One by one, 11 crystals that contain yttrium are calculated with r2SCAN in the unnamed plane-wave code, with the goal of finding a maximum zone-centre phonon frequency without LO shift of 252.4 cm⁻¹ within 20.0 cm⁻¹. As a starting point, the following table gives the volume per atom of each candidate, taken from earlier calculations.

| candidate | structure | volume per atom (Å³) |
|---|---|---|
| YBiO4 | C2/c | 13.19 |
| YSn3 | Fm-3m | 27.53 |
| YNi2Ge2 | I4/mmm | 15.90 |
| YAlN2 | P-6m2 | 13.98 |
| Na3Y3Se5S | Cm | 25.10 |
| YClO | P4/nmm | 16.92 |
| YV2AlO8 | I-4 | 10.54 |
| Y2Sc3AlN6 | C2/m | 12.01 |
| YScN2 | P4/mmm | 13.13 |
| Y3InN4 | I4/mmm | 14.23 |
| YMg | CsCl type | 27.76 |

The choice of candidates is guided by earlier results for crystals that contain yttrium, in which a larger volume per atom usually came with a lower maximum zone-centre phonon frequency without LO shift. We begin with YAlN2, for which the calculation gives 654.2 cm⁻¹. This is too high, so a crystal with a larger volume per atom is chosen next: Na3Y3Se5S, with a volume per atom of 25.10 Å³. It gives 244.0 cm⁻¹. The search thus ends with this crystal, which matches the target of 252.4 cm⁻¹ within the tolerance. In total it took two runs.